For Ba2CuI2Cl4 (I4/mmm), the question is which pressure gives a lattice parameter a of 7.30 Å, to within 0.02 Å. It is answered with PBE calculations in the unnamed code. Runs can be performed only at 0, 1, 2, 3 and 4 GPa.

A first run at 0 GPa yields 7.59 Å. The value so far is too high. Since pressure usually shortens the lattice parameters, the next setting is 1 GPa, which gives 7.48 Å. From the last two runs, a linear estimate places the target at roughly 2.6 GPa. The run at 3 GPa, the nearest setting, yields 7.31 Å. That is close enough to 7.30 Å, and the search finishes here.

The complete set of runs, listed in the order performed, is as follows.

| pressure (GPa) | a (Å) |
|---|---|
| 0 | 7.59 |
| 1 | 7.48 |
| 3 | 7.31 |